**Solution sheet: pressure and the mean nearest-neighbour distance of RbPbBr3 (cubic perovskite)**

At which pressure does the mean nearest-neighbour distance of RbPbBr3 (cubic perovskite) reach 3.0784 Å, within 0.0100 Å? Calculations with MACE-MPA-0 in MACE answer this. We can run the calculation at 0, 2, 4 and 6 GPa only.

The calculation at 0 GPa comes first. It gives 3.2448 Å.

The current value is too high. Physics tells us that pressure usually brings the atoms closer together. This points to 4 GPa, which gives 3.0779 Å. The result is close enough to 3.0784 Å. The search ends after two runs.